To find the biaxial strain in the (0001) plane at which Ni4Pt (R-3m) has a mean nearest-neighbour distance of 2.5025 Å (within 0.0008 Å), I ran a series of PBE calculations in VASP. The available settings are limited to -2, -1, 0, +1 and +2 %, so the answer has to be taken from among these.

At -1 %, the calculation gives 2.4934 Å.
Because stretching a crystal usually moves its atoms apart, and the current value is too low, the appropriate next step is +1 %. The run there gives 2.5024 Å.
This agrees with 2.5025 Å within the tolerance, so no further runs are needed.